This entry records a search over share of Cd replaced by Mg for Cd6Te3Se2S (Cm). The target is a lattice parameter b of 4.5040 Å, within 0.0030 Å, and each run is a PBE calculation in VASP. The available runs cover 0, 16.7, 66.7, 83.3 and 100 % and nothing in between.

The run at 66.7 % comes out at 4.4378 Å.
That is too low, and one run does not tell me which way to go, so I try 16.7 % next. It gives 4.4972 Å.
That moved toward the target without reaching it. Next is 0 %, further on, which gives 4.5050 Å.
That is close enough, so no further runs were needed.
By interpolation between runs, the value would be exactly 4.5040 Å at about 2.1 %.